For Si5Sn (Imm2), the pressure giving a maximum zone-centre phonon frequency without LO shift of 503.49 cm⁻¹ (within 0.50 cm⁻¹) is determined by a series of PBEsol runs in GPAW. No settings other than 0, 0.5, 1 and 1.5 GPa were considered in the runs.

The search is started at 0 GPa, which gives 496.74 cm⁻¹. A value that is too low was obtained in the first run, which used the extreme setting. Only one side is therefore left, and 0.5 GPa is run next, giving 500.31 cm⁻¹. A straight line through the last two runs reaches the target at about 0.95 GPa. The nearest available setting, 1 GPa, gives 503.83 cm⁻¹. This result lies within the tolerance, so no further runs are made.